I ask which of 9 crystals of space group P4/mmm that contain oxygen has a maximum zone-centre phonon frequency without LO shift of 618 cm⁻¹, within 10 cm⁻¹, and calculate the maximum zone-centre phonon frequency without LO shift one candidate at a time with MACE-MPA-0 in MACE.

I start from the bulk modulus values of the candidates, known from earlier calculations and collected in the following table.

| candidate | bulk modulus (GPa) |
|---|---|
| BaCa2PbO | 44.0 |
| Ba2MoGeO6 | 135.1 |
| BaNb2PbO6 | 167.4 |
| Ba2NbAlO6 | 143.9 |
| Ba2TaInO6 | 135.7 |
| BaAl2PbO6 | 129.9 |
| BaPbSO2 | 48.7 |
| Sr3Fe2CuO6 | 92.8 |
| SrHf2PbO6 | 168.2 |

For crystals of space group P4/mmm that contain oxygen, earlier results indicate that the maximum zone-centre phonon frequency without LO shift is mostly higher where the bulk modulus is higher. This guides my choice.

The first candidate is SrHf2PbO6, for which I obtain 769 cm⁻¹.

The result exceeds the target. I therefore choose BaAl2PbO6, whose bulk modulus is lower at 129.9 GPa, and obtain 616 cm⁻¹.

This crystal is the one sought, as its value is close enough to 618 cm⁻¹ to meet the tolerance.